## Searching crystals of space group Imma for a target density

Target: a density of 4.003 g/cm³, tolerance 0.400 g/cm³, among 14 crystals of space group Imma. The calculations use SevenNet-0 in SevenNet 0.13.0 and treat one candidate at a time.

The following list shows the mean atomic mass, known for all candidates.

| candidate | mean atomic mass (u) |
|---|---|
| HfMnW | 139.09 |
| ScZnGaO4 | 34.87 |
| HfVW | 137.76 |
| CaMgO2 | 24.10 |
| BaPdS2 | 76.97 |
| NbCoCu | 71.80 |
| ScMnCo | 52.94 |
| InCuSnO4 | 51.58 |
| Si2GeN4 | 26.40 |
| BaZrTi2O7 | 39.66 |
| LuAlO3 | 49.99 |
| ZnCdGeO4 | 44.92 |
| LiBiI4 | 120.59 |
| SrNiPt | 113.80 |

Earlier results for crystals of space group Imma show a trend: the mean atomic masses and densities mostly rise together. This trend steers the choice of the next candidate.

1. The candidate ScMnCo goes first and gives 6.404 g/cm³.
2. The result exceeds the target. We move to a lower mean atomic mass and pick CaMgO2 (24.10 u), which gives 3.340 g/cm³.
3. The last two results, joined by a straight line, call for a mean atomic mass near 30.34 u. Among the candidates left, Si2GeN4 at 26.40 u comes nearest and gives 4.853 g/cm³.

After three runs, no candidate remains in the expected range. Judging by the results and the rule behind the search, the wanted crystal should have a mean atomic mass between 24.10 u and 26.40 u. No untried crystal lies there. The closest result comes from CaMgO2, with 3.340 g/cm³.